Matching a wanted minimum direct gap within crystals of four elements

This search runs through 11 crystals of four elements one by one. It stops at a minimum direct gap of 6.612 eV, within 0.100 eV. All calculations use ωB97X in VASP 6.6.1. Before these calculations, each structure was relaxed with r2SCAN.

The mean atomic mass of all candidates is already at hand:

| candidate | mean atomic mass (u) |
|---|---|
| LaYSc2O6 (P4/mmm) | 41 |
| Al3B2As3P2 (R3m) | 39 |
| Al2InAsP2 (P3m1) | 51 |
| LaLu2YO6 (P4/mmm) | 67 |
| TlAgHg2Te4 (I-42m) | 153 |
| ZnHgSeS (R3m) | 94 |
| Al2GaAsP2 (P3m1) | 43 |
| Al2BAsP2 (P3m1) | 34 |
| CdCu2SiTe4 (Ama2) | 97 |
| Al3Ga2As3P2 (R3m) | 51 |
| MgCu2SiS4 (I-42m) | 38 |

For crystals of four elements, mean atomic mass and minimum direct gap tend to move in opposite directions. Earlier results show a higher mean atomic mass mostly paired with a smaller minimum direct gap. This steers the choice.

The first candidate is CdCu2SiTe4. Its minimum direct gap comes out at 5.305 eV. The value lies below the target. A candidate with a lower mean atomic mass is needed. LaLu2YO6, at 67 u, gives 7.799 eV. By a linear estimate, the target lies near a mean atomic mass of 81 u. The next candidate is ZnHgSeS (94 u), the closest left. It gives 5.509 eV. The search ends without a match. Based on the results so far and the rule that guided the search, the wanted crystal should have a mean atomic mass between 67 u and 94 u. No untried candidate falls in that range. The closest result was that of ZnHgSeS, at 5.509 eV.